Tuning the band gap of AlGa2InSe4 (P3m1) by biaxial strain in the (0001) plane

Using GPAW with HSE06@PBE, the search determines the biaxial strain in the (0001) plane at which the band gap of AlGa2InSe4 (P3m1) equals 1.63 eV, within a tolerance of 0.03 eV. Structural relaxation was carried out earlier with PBE+D3(BJ), and the relaxed structures served as input for these calculations. Calculations are limited to a fixed set of settings, namely -2, -1, 0, +1 and +2 %.

The search begins at 0 %, where the calculation gives 1.50 eV. As the result is too low and the direction of change is not yet known, the workflow tries -2 % next and obtains 1.64 eV. The result is within the tolerance, so the workflow accepts it and stops the search.